Finding the biaxial strain in the (0001) plane that gives VC (WC type) a chosen strain normal to the plane

Using PBEsol in VASP, we look for the biaxial strain in the (0001) plane at which VC (WC type) has a strain normal to the plane of −0.98 %, give or take 0.10 %. The workflow can run calculations only at -2, -1, +1 and +2 %.

At −2 %, the first calculation gives 0.97 %. The current value is too high. Since a crystal that is stretched in a plane usually gets thinner across it, the next setting has to lie on the side that corrects this, which is +1 %. It gives −0.50 %. From a straight line through the last two points, the target should lie near +2.0 %. The nearest setting we can use is +2 %, and it gives −0.99 %. That is close enough to −0.98 % to fall within the tolerance, and the search stops after three runs.